# KNbH3 (cubic perovskite): finding the biaxial strain in the (111) plane for a given volume per atom

Find the biaxial strain in the (111) plane that brings the volume per atom of KNbH3 (cubic perovskite) to 12.43 Å³ within 0.04 Å³. Calculations use PBE in Quantum ESPRESSO 7.5. Calculations can only be run at the following settings: -2, -1, 0, +1 and +2 %.

A first calculation at 0 % yields 12.60 Å³. At present the value is too high. It is known that stretching a crystal usually gives it more volume, so the search moves to −1 %. This gives 12.42 Å³. That lies within the tolerance, and the search is complete after two runs.